At which share of F replaced by Br does the Young's modulus of NaF (rock salt) reach 39.06 GPa, within 2.00 GPa? This is answered by calculations with PBEsol in VASP. The admissible settings are 0, 25, 50, 75 and 100 %, and no values between them are computed.

Starting at 75 %, the calculation gives 34.18 GPa. This is too low. One run does not show which direction to take, so a second run is made at 25 %, giving 50.76 GPa. From a linear estimate based on the last two runs, the target should be reached at roughly 60 %. The nearest available setting is 50 %, so the next run is made there. It gives 39.65 GPa. This agrees with the target of 39.06 GPa to within the tolerance, which ends the search after three runs.